The aim is to find the biaxial strain in the (0001) plane that brings the maximum zone-centre phonon frequency without LO shift of ZnGeN2 (R3m) to 758.5 cm⁻¹, to within 1.0 cm⁻¹. Each run is a calculation with PBEsol in VASP 6.6.1. Calculations are available only at -1.6, -0.8, 0, +0.8 and +1.6 %.

A first run at 0 % yields 766.5 cm⁻¹.
As the value exceeds the target and the direction is not yet known, the next run is at −1.6 %. It gives 782.6 cm⁻¹.
A linear estimate from the two latest runs gives about +0.80 %. Running at +0.8 %, the closest available setting, yields 761.3 cm⁻¹.
The direction was right, but the step was too short. A run at +1.6 %, further along, gives 755.2 cm⁻¹.
The settings +0.8 % and +1.6 % are neighbours, and the target of 758.5 cm⁻¹ lies between their results, yet neither result falls within the tolerance. The closer of the two is +0.8 %, with 761.3 cm⁻¹. A straight line between the two results would reach the target at about +1.17 %.

Each of the runs described so far appears in the table below, in the order in which it was carried out.

| strain (%) | max. phonon at Γ, no LO shift (cm⁻¹) |
|---|---|
| 0 | 766.5 |
| −1.6 | 782.6 |
| 0.8 | 761.3 |
| 1.6 | 755.2 |